# A target band gap among crystals of space group F-43m

Among 9 crystals of space group F-43m, which has a band gap of 4.27 eV? We accept a deviation of 0.10 eV. The band gap comes from LDA calculations in ABINIT 10.8.3, one candidate at a time. PBEsol was used for the relaxation that preceded these calculations. The mean atomic mass is already known for each candidate.

\begin{tabular}{lr}
\hline
candidate & mean atomic mass (u) \\
\hline
Mn2CoSb & 72.64 \\
TaRuWMo & 140.45 \\
BaNaHfNbO6 & 52.77 \\
BaSrZrHfO6 & 59.07 \\
BaNaZrNbO6 & 44.04 \\
TaVRuW & 129.20 \\
TiTaRuW & 128.43 \\
BaSO4 & 38.90 \\
KBaNbPbO6 & 57.25 \\
\hline
\end{tabular}

Among crystals of space group F-43m, those with a higher mean atomic mass mostly have a smaller band gap, according to earlier results. The search follows this.

We start with BaNaHfNbO6, which gives 2.43 eV. The result falls short of the target, so a lower mean atomic mass is needed. BaSO4 has 38.90 u and gives 4.31 eV. So this crystal is the one. The search took two runs.